The aim is to find, among 10 crystals that contain boron, one with an effective electron mass of 0.26 mₑ, to within 0.05 mₑ. Candidates are calculated one after another with PBEsol, using VASP. For each candidate, the band gap is already available from earlier work. The table lists them.

| candidate | structure | band gap (eV) |
|---|---|---|
| SiBPN4 | R3 | 4.10 |
| B2AsPO8 | I-4 | 4.81 |
| LiGeBSe4 | I-4 | 1.76 |
| InCu2BS4 | I-4 | 1.22 |
| GaBTeO2 | Cc | 0.98 |
| Ga3BP4 | P-43m | 1.12 |
| GaB3N4 | P-43m | 3.60 |
| VBO4 | I-4 | 2.90 |
| InBO3 | R-3c | 2.85 |
| Al3BAs4 | Amm2 | 0.40 |

To choose among the candidates, we use what earlier results show for crystals that contain boron: a larger band gap mostly comes with a larger effective electron mass.

Candidate 1 is VBO4. The calculation gives 2.64 mₑ. Too high, so a smaller band gap is wanted next. Al3BAs4, with 0.40 eV, gives 0.13 mₑ. Through the last two results a straight line suggests a band gap near 0.53 eV. GaBTeO2, at 0.98 eV, is the nearest of the remaining candidates and gives 0.23 mₑ. The result is within the tolerance. This is the crystal we were searching for.